Which of 8 crystals of space group C2 has an effective electron mass of 0.56 mₑ, within 0.01 mₑ? Each candidate is calculated in turn. The calculations use PBE in VASP 6.6.1.

The table below shows the band gap for each candidate. These values come from earlier calculations.

| candidate | band gap (eV) |
|---|---|
| Si2GeSn3N8 | 0.882 |
| Zn2GeP2Cl2 | 0.769 |
| Zn2GeP2Br2 | 0.631 |
| Al3SbAs2O12 | 3.146 |
| Zn2GeP2I2 | 0.826 |
| AlGa2P3O12 | 4.645 |
| HfSi2O6 | 5.043 |
| CdHg5Te6 | 0.576 |

Earlier results cover crystals of space group C2. In them, a larger effective electron mass usually accompanies a larger band gap. That trend guides which candidate comes next.

The first candidate is Si2GeSn3N8. Its effective electron mass comes out at 0.19 mₑ.

Too low. The next pick is HfSi2O6, whose band gap is larger, at 5.043 eV. The result is 0.56 mₑ.

This is the crystal sought. The search is complete.